Which of 14 crystals of space group R-3m that contain palladium has an elastic constant C44 of 61 GPa, within 3 GPa? The elastic constant C44 is calculated with MACE-MPA-0 in MACE 0.3.16 for one candidate at a time. Earlier calculations give the following values of formation energy for the candidates.

```
candidate   formation energy (eV/atom)
Ni3Pd4                          0.0571
Co3Pd                           0.0880
FePd4                          −0.0515
Ni4Pd                           0.0677
NaPd2O3                        −0.8925
Au3Pd3Sb2                      −0.2041
InAgAuPd                       −0.2284
Al2Au3Pd3                      −0.4528
Co4Ag3Pd                        0.3699
Li4AlAgPd2                     −0.3630
CoPdPt2Si8                     −0.3612
Hf2Al3Pd                       −0.6393
Co4AgPd3                        0.2053
Cd2Ag4AuPd                     −0.0987
```

For crystals of space group R-3m that contain palladium, earlier results indicate that formation energies and elastic constants C44 mostly rise together. Candidates are chosen accordingly.

The first candidate is Ni4Pd, with an elastic constant C44 of 80 GPa. A candidate with a lower formation energy should bring the value down. The next one is Cd2Ag4AuPd, whose formation energy is −0.0987 eV/atom, and it gives 15 GPa. The last two results, joined by a straight line, place the target near a formation energy of 0.0191 eV/atom. Ni3Pd4, with 0.0571 eV/atom, is closest of those left. Result: 59 GPa. This crystal satisfies the search for 61 GPa. Total: three runs.